# Volume per atom of MgIn4CdS8 (F-43m) as a function of share of In replaced by Al

The aim is to establish the share of In replaced by Al for which the volume per atom of MgIn4CdS8 (F-43m) lies within 0.200 Å³ of 21.723 Å³. To this end, runs at several settings were made with PET-OMAD-S in UPET 0.3.1. The available settings are restricted to 0, 25, 50, 75 and 100 %, and no intermediate values can be computed.

The search begins at 75 %, where the value obtained is 19.805 Å³. As the result is too low and its dependence on the setting is not yet known, a second run is carried out at 100 %. The value obtained is 18.962 Å³. A straight line through the last two runs reaches the target at about 18 %. The nearest available setting is 25 %, which gives 21.612 Å³. This value lies within the tolerance, so no further runs are needed.